There are 14 candidates, all crystals that contain gallium. The goal is a band gap of 0.7 eV, with a tolerance of 0.1 eV. Calculations use PBE+D3 in GPAW, one crystal at a time. Earlier calculations supply the volume per atom for each candidate. The table below gives them.

```
candidate   structure  volume per atom (Å³)
GaInAs2         P-4m2                 26.03
AlGaInAs3        P3m1                 25.08
Mg2Ga3InO8       R-3m                 11.32
Ga2AsP          P-4m2                 22.16
GaInSeS           R3m                 25.76
Al2GaP3          Imm2                 20.71
GaAlAs2          P3m1                 23.34
GaInSbP           R3m                 27.55
GaInS3            R32                 20.34
AlGa2InP4       P-4m2                 21.98
BaLiGaP2        I-4m2                 21.07
Ga3InTe4         P3m1                 32.23
GaIn3As4        P-43m                 27.35
AlGa2P3          P3m1                 20.82
```

Among crystals that contain gallium, a larger volume per atom mostly goes with a smaller band gap. Earlier results show this. The choice of candidate follows it.

1. First up: AlGa2InP4, with a calculated band gap of 1.4 eV.
2. The result exceeds the target. So the search moves to a larger volume per atom, picking GaInAs2 (26.03 Å³). The result is 0.0 eV.
3. A straight line through the last two results points to a volume per atom of roughly 24.01 Å³. Among those left, GaAlAs2 is nearest with 23.34 Å³. Its result is 0.7 eV.

This crystal fits the requirement. No further candidates are needed.